Using UPET with PET-OMAD-S, we search for the share of P replaced by Sb at which the maximum zone-centre vibration frequency of InP (zinc blende) equals 176.47 cm⁻¹ within 7.00 cm⁻¹. Calculations can only be run at the following settings: 0, 25, 50, 75 and 100 %.

The first calculation is made at 75 % and gives 277.17 cm⁻¹. That value is too high, but a single run does not show in which direction to move. A second run at 50 % gives 285.47 cm⁻¹. The last step went the wrong way, so the next run is on the other side, at 100 %. It gives 175.31 cm⁻¹. This result is close enough to the target, so no further runs are needed. If we interpolate between the runs, exactly 176.47 cm⁻¹ corresponds to about 99.7 %.